Which number of layers gives WTeSe (P-3m1) the required minimum direct gap

LDA calculations in SIESTA locate the number of layers that gives WTeSe (P-3m1) a minimum direct gap of 1.472 eV, within 0.005 eV. The structures are relaxed with PBE+D3(BJ) first and then used as they are. We can run calculations only at 1, 2, 3 and 4 layers.

We start at 3 layers and obtain 1.398 eV.

With the value too low and only one run done, we test 1 layer to find the direction. It returns 1.500 eV.

Since the results at 1 layer and 3 layers bracket the target, we try 2 layers, which lies in between, and get 1.471 eV.

The run at 2 layers returns 1.471 eV, which meets the target of 1.472 eV. We stop after three runs.